# Which of the crystals of the NiAs type comes closest to the wanted Young's modulus

This search runs through 12 crystals of the NiAs type to find a Young's modulus of 579.29 GPa, allowing 10.00 GPa. Calculations with PBEsol in the unnamed code are done for one crystal at a time. Earlier calculations provide the following volume per atom for the candidates.

```
candidate,volume per atom (Å³)
NiSe,14.710
TaN,10.436
BaO,19.865
InSn,28.310
PdPb,21.493
AlRu,13.722
InI,39.456
PdSe,17.832
ScSe,19.864
NbAs,17.317
InN,12.915
SrO,16.524
```

Earlier results for crystals of the NiAs type show that those with a larger volume per atom mostly have a lower Young's modulus. This guides the choice. Starting with BaO, the result is 79.38 GPa. To raise the value, a candidate with a smaller volume per atom is taken: TaN, at 10.436 Å³. The result is 572.56 GPa. The target was 579.29 GPa. This crystal meets it within the tolerance, so the search stops here.